## A screen of crystals that contain lithium for a chosen minimum direct gap

Target: a minimum direct gap of 1.2 eV, within 0.2 eV, from a pool of 10 crystals that contain lithium. Each run covers one candidate, using PBEsol in Quantum ESPRESSO 7.5.

Earlier calculations give the formation energy of each candidate, listed below.

```
candidate,formation energy (eV/atom)
NaLi2F3 (P2/m),-2.81
CsLiTa2O6 (P4/mmm),-2.56
CsLi2Cl3 (Cmcm),-1.92
Li3SbO3 (I-43m),-1.79
LiTa2HO6 (R3),-2.29
Na2LiCuTe2 (P-6m2),-0.67
LiZn5O3F5 (R3m),-1.98
Li2Ag2I2O (I4/mmm),-0.84
Li3InH8N4 (I-4),-0.41
CsLiH2O2 (Pm),-1.40
```

For crystals that contain lithium, earlier results mostly pair a higher formation energy with a smaller minimum direct gap. Candidates are picked with this in mind.

1. First up is NaLi2F3: 7.4 eV.
2. With the result too high, we turn to Li3InH8N4, which has a higher formation energy (-0.41 eV/atom). Result: 1.2 eV.

Target met: Li3InH8N4 yields 1.2 eV, using two runs in total.